Among 10 crystals of space group P6_3/mmc that contain nitrogen, one is sought whose Sommerfeld coefficient equals 2.418 mJ/(K²·mol of atoms) within 0.060 mJ/(K²·mol of atoms). The candidates are calculated one after the other with PBEsol+DMFT in w2dynamics. Before these calculations, the structures were relaxed with r2SCAN. The calculations assume a paramagnet at 600 K.

Earlier calculations provide the quasiparticle mass enhancement for every candidate, as shown below.

```
candidate  mass enhancement
Ti2SiN                 1.15
V2AlN                  1.32
Ti2InN                 1.21
Ti2AlN                 1.16
MgVN2                  1.61
TiN                    1.17
MoN                    1.11
V2InN                  1.38
Ti3AlN2                1.18
Ti3GaN2                1.20
```

Since earlier results for crystals of space group P6_3/mmc that contain nitrogen show that a larger quasiparticle mass enhancement mostly accompanies a larger Sommerfeld coefficient, this relation serves as a guide in choosing among the candidates.

The search begins with Ti2AlN. Its Sommerfeld coefficient is calculated to be 1.300 mJ/(K²·mol of atoms).

As the value falls short of the target, the next candidate should have a larger quasiparticle mass enhancement. This is V2InN, at 1.38, which gives 2.387 mJ/(K²·mol of atoms).

This lies within the tolerance, and the crystal is accordingly the one sought.